# The biaxial strain in the (001) plane needed for a given volume per atom of ZrTi2Mo2N5 (C2/m)

The aim is to find the biaxial strain in the (001) plane that brings the volume per atom of ZrTi2Mo2N5 (C2/m) to 10.20 Å³, to within 0.03 Å³. Each run is a calculation with PET-OMat-S in UPET. Calculations are available only at -3, -2, -1 and 0 %.

The first run, at 0 %, gives 10.39 Å³. So far the value is too high. It is known that stretching a crystal usually gives it more volume, and this points to -2 % as the next setting. The calculation there gives 10.12 Å³. A linear estimate from the two latest runs gives about -1.4 %. Running at -1 %, the closest available setting, yields 10.26 Å³. The search ends without a match. Between -2 % and -1 %, two adjacent settings, the result crosses the target of 10.20 Å³, although neither comes within the tolerance. Of the two, -1 % comes closest with 10.26 Å³. Interpolating linearly gives a setting of about -1.4 %.